The question here is which strain along [110] under uniaxial stress brings the density of Rh (fcc) to 12.46 g/cm³ within 0.01 g/cm³, and we address it with MEAM in LAMMPS 22 Jul 2025. Only the settings -1, 0, +1 and +2 % were available for the calculations, and any answer must be drawn from them.

At +1 %, the initial run gives 12.39 g/cm³. The value so far was too low. Because stretching a crystal usually lowers its density, the next run used -1 %, which gave 12.52 g/cm³. A linear estimate from the last two runs points to about -0.1 %, so we run at 0 %, the closest available setting, and obtain 12.46 g/cm³. At 0 %, the value of 12.46 g/cm³ satisfies the target of 12.46 g/cm³, which completes the search in three runs.